Goal: find the strain along [001] under uniaxial stress at which the band gap of SiGeO4 (P2_1/c) reaches 2.956 eV, within 0.007 eV. Calculations with PBE+D3 in CP2K 2026.2 are used to answer this. The geometries used here come from an earlier relaxation with r2SCAN. Of all possible settings, only 0, +0.75, +1.5 and +2.25 % can be used in a run.

Run 1, at +0.75 %, comes out at 2.943 eV. That is too low, and one run does not show which way to move, so a second run goes at 0 %. It gives 2.977 eV. Neither 0 % nor +0.75 % comes within tolerance of the target, although the two neighbours bracket 2.956 eV. Of the two, +0.75 % is closer, at 2.943 eV. By linear interpolation the target would sit at about +0.46 %.